The task is to find, among 13 films that contain gallium, one whose band gap is 0.81 eV within 0.06 eV. The band gap comes from PBEsol calculations in Quantum ESPRESSO 7.5, run for one candidate at a time. Here is the mean nearest-neighbour distance of each candidate, taken from earlier calculations:

```
candidate,crystal structure,film,mean nearest-neighbour distance (Å)
GaInO3(11-20),R3c,5.3 Å,1.954
Ga3As2P(10-10),P6_3mc,10.2 Å,2.379
Li2GaRh(110),F-43m,4.2 Å,2.492
Al2Ga2GeO8(001),C2/m,15.2 Å,1.827
AlGaPN(010),Cm,3.5 Å,1.933
GaInSbN(11-20),R3m,5.8 Å,2.134
GaInN2(11-20),–,"8 Å, In at the surface",1.958
GaIn3P4(11-20),R3m,10.2 Å,2.456
AlGaAsN(11-20),R3m,7.0 Å,2.022
GaIn(001),–,"9 Å, Ga at the surface",2.976
AlGaInP3(010),Cm,5.9 Å,2.371
LiGaO2(001),I4_1/amd,8.5 Å,1.974
Ba9Sc2GaN9(0001),–,"8 Å, Sc at the surface",2.291
```

In earlier results for films that contain gallium, the mean nearest-neighbour distance and the band gap mostly move in opposite directions. A larger mean nearest-neighbour distance therefore points to a smaller band gap, and that guides the choice.

First up is Li2GaRh(110). Its band gap comes out at 0.00 eV. Since the value falls short, a candidate with a smaller mean nearest-neighbour distance comes next. That is GaInSbN(11-20) (2.134 Å), which gives 0.00 eV. Too low. The next candidate is Al2Ga2GeO8(001), whose mean nearest-neighbour distance is smaller at 1.827 Å, and it gives 1.48 eV. That is too high, so the next pick has a larger mean nearest-neighbour distance: AlGaAsN(11-20), with 2.022 Å. It gives 0.80 eV. That matches the target within the tolerance, so the search stops with this crystal.